Screening of crystals of space group R-3m that contain silicon by Fermi velocity

One candidate at a time, PBEsol calculations in SIESTA are used to find which of 12 crystals of space group R-3m that contain silicon reaches a Fermi velocity of 5.1 ×10⁵ m/s, to within 0.1 ×10⁵ m/s.

Earlier calculations give the volume per atom of all candidates. They are collected in the following table.

```
candidate,volume per atom (Å³)
SrSi2,24.40
MgSiAs2,18.97
MgSiP2,16.59
CdSiN2,15.09
TaWSi2,16.06
TaMoSi2,15.97
CaSi2,21.95
TaVSi2,15.38
SiSn,27.19
LaNi2Si,16.98
CdSi2,19.96
TiTaSi2,16.30
```

Previous results show that, for crystals of space group R-3m that contain silicon, the volumes per atom and Fermi velocities mostly rise together: a larger volume per atom goes with a higher Fermi velocity. The choice was made accordingly.

1. Starting with CdSi2, a Fermi velocity of 11.5 ×10⁵ m/s is obtained.
2. The value exceeds the target. A smaller volume per atom is chosen, that of CdSiN2 (15.09 Å³), giving 2.5 ×10⁵ m/s.
3. From a straight line through the latest two points, a volume per atom of about 16.50 Å³ is expected. MgSiP2 (16.59 Å³) is calculated next: 5.8 ×10⁵ m/s.
4. By the linear estimate, the volume per atom should be about 16.27 Å³. Nearest among the remaining crystals: TiTaSi2, 16.30 Å³, giving 4.1 ×10⁵ m/s.

The search was concluded with no match found. A volume per atom between 16.30 Å³ and 16.59 Å³ is expected for the wanted crystal, based on the results obtained and the rule followed, and the untried candidates were checked against that range without success. Nearest result: MgSiP2, 5.8 ×10⁵ m/s.